Target longitudinal speed of sound in crystals that contain cobalt

Which of 13 crystals that contain cobalt has a longitudinal speed of sound within 0.09 km/s of 6.63 km/s? Candidates are calculated one by one with MACE-MPA-0 in MACE 0.3.16.

For each candidate, the mean nearest-neighbour distance from earlier calculations is given below.

```
candidate     structure  mean nearest-neighbour distance (Å)
ZrHfCo4Ge4         Cmmm                                 2.43
ZrCoSi2Ge2          R3m                                 2.41
CoNiRu2Si4           Pm                                 2.36
Co5NiPt2           Immm                                 2.58
TiAl8CoNi4         P2/m                                 2.45
Ga2CoIr          P4/mmm                                 2.59
ZrTiCo4Si4         C2/m                                 2.35
FeCoNi4Pt6       I4/mmm                                 2.65
TaNb2AlCo8          R3m                                 2.48
Co7W               Pmm2                                 2.47
V3CoNi3Si            Pm                                 2.44
CoRu          NiAs type                                 2.58
Fe3Co4Ni2Si3      P-3m1                                 2.42
```

The candidates are crystals that contain cobalt. For such crystals that contain cobalt, earlier results link a larger mean nearest-neighbour distance with a lower longitudinal speed of sound in most cases. The choice relies on this link.

The search starts with ZrCoSi2Ge2, which gives 5.70 km/s. The value falls short of the target, so the search moves to a smaller mean nearest-neighbour distance. ZrTiCo4Si4, at 2.35 Å, gives 7.21 km/s. Joining the two most recent results by a straight line indicates a mean nearest-neighbour distance of about 2.37 Å. Among those left, CoNiRu2Si4 (2.36 Å) lies nearest and gives 6.64 km/s. This crystal is the one that was looked for, and the search ends here.